# A search over crystals of three elements for a given effective hole mass

Which of these 12 crystals of three elements has an effective hole mass of 0.65 mₑ, within 0.10 mₑ? To find out, I calculate the effective hole mass for one candidate at a time with PBEsol in VASP 6.6.1.

The table below lists the band gap for each candidate, taken from earlier calculations.

| candidate | structure | band gap (eV) |
|---|---|---|
| ZnCd3Te4 | P-43m | 0.75 |
| MnSe2O6 | P2_1/c | 1.27 |
| Ba4SeS3 | Pm-3m | 1.97 |
| HfTi3O8 | Cmmm | 1.96 |
| Sr3Nb2O8 | R-3m | 4.20 |
| Cs2MnH6 | Fm-3m | 2.31 |
| ZrRuTe | half-Heusler | 1.04 |
| ScTaO4 | I4_1md | 3.17 |
| Al2InAs3 | I-4m2 | 1.00 |
| Pb3TeSe2 | P-6m2 | 0.72 |
| BiSbO4 | C2/c | 2.70 |
| AgAu3O2 | R-3m | 0.78 |

The choice was guided by earlier results for crystals of three elements, where those with a larger band gap mostly had a larger effective hole mass.

The first candidate was ZnCd3Te4, with an effective hole mass of 0.15 mₑ.

The result lies below the target. The next candidate was ZrRuTe, with a larger band gap of 1.04 eV, and it gave 0.70 mₑ.

That matches the target of 0.65 mₑ within the tolerance, so this is the crystal I was looking for. It took two runs to find it.